Using SevenNet and SevenNet-l3i5, we search for the pressure at which ZrNbPb2O6 (P4/mmm) reaches a volume per atom of 14.08 Å³ within 0.05 Å³. Calculations are available only at the following settings: 0, 4, 8 and 12 GPa.

At 0 GPa, the first result is 14.43 Å³.

Recall that pressure lowers the volume per atom. The value so far being too high, the next run takes 8 GPa, and the result is 13.75 Å³.

A straight line through the last two runs reaches the target at about 4.1 GPa. The nearest available setting is 4 GPa, which gives 14.07 Å³.

This is within the tolerance, so the search ends.